For SrBiIO2 (Cmcm), the aim is a maximum zone-centre phonon frequency without LO shift of 526.0 cm⁻¹ within 0.9 cm⁻¹, reached by varying the biaxial strain in the (010) plane. The runs use PBEsol in the unnamed code. Runs can be carried out at -1, -0.5, 0, +0.5 and +1 %, and at no other setting.

The first run, at 0 %, gives 522.1 cm⁻¹. The value is below the target, but one result cannot show how the setting should change. A second run at -0.5 % gives 526.3 cm⁻¹. The result therefore matches the target of 526.0 cm⁻¹ within the tolerance, and no further runs are needed. Interpolation between the runs places a value of exactly 526.0 cm⁻¹ at about -0.464 %.